I had 14 films with (110) faces and wanted one with an ionisation energy of 7.0 eV, give or take 0.2 eV. Using r2SCAN in VASP, I calculated the ionisation energy for one candidate after another. Before these calculations, I had relaxed the crystal structures with PBEsol. For each candidate, the band gap is known from earlier calculations. Here are the values.

<table>
<tr><th>candidate</th><th>crystal structure</th><th>film</th><th>band gap (eV)</th></tr>
<tr><td>MgO(110)</td><td>rock salt</td><td>7.4 Å</td><td>2.47</td></tr>
<tr><td>Sn4Pb2Te3Se3(110)</td><td>P2/m</td><td>7.6 Å</td><td>0.68</td></tr>
<tr><td>PbSnS2(110)</td><td>P4/mmm</td><td>11.7 Å</td><td>1.27</td></tr>
<tr><td>ZrSnS4(110)</td><td>–</td><td>8 Å, S at the surface</td><td>1.18</td></tr>
<tr><td>MoSnO4(110)</td><td>I4_1md</td><td>4.7 Å</td><td>3.03</td></tr>
<tr><td>YbH2(110)</td><td>Pnma</td><td>5.9 Å</td><td>3.20</td></tr>
<tr><td>YScN2(110)</td><td>P4/mmm</td><td>9.4 Å</td><td>0.44</td></tr>
<tr><td>LiAlF4(110)</td><td>–</td><td>9 Å, F at the surface</td><td>7.52</td></tr>
<tr><td>NaF(110)</td><td>rock salt</td><td>16.4 Å</td><td>5.82</td></tr>
<tr><td>SiGeO4(110)</td><td>I4_1md</td><td>4.3 Å</td><td>3.68</td></tr>
<tr><td>CdS(110)</td><td>rock salt</td><td>17.2 Å</td><td>0.33</td></tr>
<tr><td>SiO2(110)</td><td>–</td><td>12 Å, O at the surface</td><td>4.66</td></tr>
<tr><td>PbS(110)</td><td>rock salt</td><td>12.5 Å</td><td>1.32</td></tr>
<tr><td>MgGeAs2(110)</td><td>I-42d</td><td>8.4 Å</td><td>1.05</td></tr>
</table>

For films with (110) faces, earlier results show a clear tendency: a larger band gap mostly comes with a higher ionisation energy. I let this guide the choice.

I started with MgGeAs2(110), which gives 5.4 eV.

That is too low, so next comes a crystal with a larger band gap: MoSnO4(110), with 3.03 eV. It gives 6.9 eV.

That meets the target of 7.0 eV, so this crystal is the one.